Among 13 crystals that contain gallium, one is to be found whose band gap equals 0.31 eV within a tolerance of 0.04 eV. The candidates are calculated one after another, with PBEsol in GPAW. The geometries were taken from an earlier relaxation carried out with PBE.

For all candidates, the mean atomic mass is known in advance. The values are as follows.

```json
[
  {"candidate": "ScGa2BAs4", "structure": "Pm", "mean atomic mass (u)": 61.9},
  {"candidate": "GaCuAsCl", "structure": "Cc", "mean atomic mass (u)": 60.9},
  {"candidate": "GaCu7", "structure": "P2/m", "mean atomic mass (u)": 64.3},
  {"candidate": "Al2Ga2P3N", "structure": "Pm", "mean atomic mass (u)": 37.5},
  {"candidate": "Ga2InAsP2", "structure": "Imm2", "mean atomic mass (u)": 65.2},
  {"candidate": "GaInSbAs", "structure": "Pmm2", "mean atomic mass (u)": 95.3},
  {"candidate": "Ga3InN4", "structure": "Cm", "mean atomic mass (u)": 47.5},
  {"candidate": "AlGaInAs3", "structure": "Cm", "mean atomic mass (u)": 72.7},
  {"candidate": "ScAl2GaN4", "structure": "Pm", "mean atomic mass (u)": 28.1},
  {"candidate": "GaAuTe2", "structure": "P4/mmm", "mean atomic mass (u)": 130.5},
  {"candidate": "GaFe3O6", "structure": "R3", "mean atomic mass (u)": 33.3},
  {"candidate": "AlGa3In2N6", "structure": "Cm", "mean atomic mass (u)": 45.8},
  {"candidate": "GaIn2Sb2As", "structure": "Cm", "mean atomic mass (u)": 103.0}
]
```

Among crystals that contain gallium, a higher mean atomic mass has mostly been found to go with a smaller band gap. The choice of candidates is guided accordingly.

1. For AlGa3In2N6, taken first, the band gap comes out as 0.89 eV.
2. A value above the target calls for a crystal with a higher mean atomic mass. The choice falls on Ga2InAsP2 (65.2 u), which yields 0.44 eV.
3. A straight line through the last two results puts the target at a mean atomic mass of about 70.8 u. Of the remaining candidates, AlGaInAs3 comes nearest (72.7 u), and it gives 0.29 eV.

This crystal meets the target within the tolerance, and no further candidates are examined after three runs.